I search for the share of F replaced by Cl that gives InHF2 (P4/mmm) a mean nearest-neighbour distance of 2.150 Å (tolerance 0.010 Å), calculating with PET-MAD-S 1.6 in UPET 0.3.1. I can only run the calculations at 0, 25, 50, 75 and 100 %.

Run 1, at 0 %, gives 1.969 Å. My first run was at one end of the range of settings, and its value came out too low. That leaves only settings on one side, so I ran 25 % next. It gives 2.032 Å.

Drawing a straight line through the last two results, I expect the target near 72 %. I run the closest setting, 75 %, and get 2.150 Å. Close enough to 2.150 Å. I stop the search after three runs.

All runs described above are listed below in the order I made them.

| share replaced (%) | mean nearest-neighbour distance (Å) |
|---|---|
| 0 | 1.969 |
| 25 | 2.032 |
| 75 | 2.150 |